Density among crystals of space group Pnma that contain oxygen

We seek, among 14 crystals of space group Pnma that contain oxygen, a crystal whose density is 3.823 g/cm³ to within 0.300 g/cm³. Each candidate is calculated in turn using r2SCAN in the unnamed plane-wave code.

Each candidate's mean atomic mass, known in advance, is given below.

| candidate | mean atomic mass (u) |
|---|---|
| NaMnPO4 | 25 |
| Ba2SnO4 | 65 |
| SnSO5 | 33 |
| CrHO2 | 21 |
| AlHO2 | 15 |
| ZnGeO3 | 37 |
| ScHO2 | 19 |
| Ba2GeO4 | 59 |
| Y2O3 | 45 |
| LuTa3O9 | 66 |
| Li2O | 10 |
| HfO2 | 70 |
| LaLuO3 | 72 |
| BiBrO | 102 |

Among crystals of space group Pnma that contain oxygen, a higher mean atomic mass mostly goes with a higher density, according to earlier results. The search uses this rule.

1. A first calculation, for ZnGeO3, yields a density of 6.670 g/cm³.
2. The value exceeds the target, so the choice moves to a lower mean atomic mass. Li2O (10 u) gives 2.186 g/cm³.
3. The result is below target, so a higher mean atomic mass is called for. NaMnPO4 has 25 u and comes out at 3.471 g/cm³.
4. From the last two results, a linear estimate gives a mean atomic mass of roughly 29 u. Among the candidates left, SnSO5 is nearest with 33 u. The result is 3.630 g/cm³.

This crystal is the one sought, and the search ends.